There are 8 candidates, all crystals with the rock-salt structure that contain nitrogen. The goal is a density of 4.5 g/cm³, with a tolerance of 0.4 g/cm³. Calculations use PW91 in VASP, one crystal at a time.

The table below gives the known mean atomic mass of each candidate.

| candidate | mean atomic mass (u) |
|---|---|
| HfN | 96.2 |
| VN | 32.5 |
| AlN | 20.5 |
| ScN | 29.5 |
| ZrN | 52.6 |
| InN | 64.4 |
| TiN | 30.9 |
| TaN | 97.5 |

Earlier results for crystals with the rock-salt structure that contain nitrogen show a trend. Those with a higher mean atomic mass mostly have a higher density. This guides the choice.

First up: VN, with a calculated density of 6.1 g/cm³. Too high. AlN, with a lower mean atomic mass of 20.5 u, comes next. It yields 4.0 g/cm³. Linear estimate for the mean atomic mass: about 23.4 u. Nearest remaining candidate: ScN, at 29.5 u. Result: 4.3 g/cm³. This is the crystal that was looked for. The search took three runs.